# Finding the pressure that gives La4N2O3 (P-6m2) a chosen lattice parameter a

At which pressure does the lattice parameter a of La4N2O3 (P-6m2) reach 7.227 Å, to within 0.005 Å? Calculations with PBE in Quantum ESPRESSO 7.5 are used to find out. Calculations can be run only at the following settings: 0, 1.5, 3 and 4.5 GPa.

A first calculation at 0 GPa yields 7.323 Å. The current value is too high. It is known that pressure usually shortens the lattice parameters, so the appropriate next step is 3 GPa, for which the value is 7.258 Å. A straight line through the last two runs reaches the target at about 4.4 GPa. The nearest available setting is 4.5 GPa, which gives 7.227 Å. The value lies inside the tolerance, so the search finishes with three runs.